Goal: a volume per atom of 10.293 Å³ for TiAl2O5 (Cmc2_1), within 0.008 Å³, by choice of strain along [010] under uniaxial stress. The runs are done with PET-MAD-S 1.6 in UPET. The choice of settings is limited to 0, +1, +2 and +3 %.

The first run, at +1 %, gives 10.242 Å³. So far the result is too low. We know that stretching a crystal usually gives it more volume. This points to +3 % as the next setting, which gives 10.351 Å³. A straight line through the last two runs reaches the target at about +1.9 %. The nearest available setting is +2 %, which gives 10.296 Å³. This meets the target of 10.293 Å³ within the tolerance, and the search stops.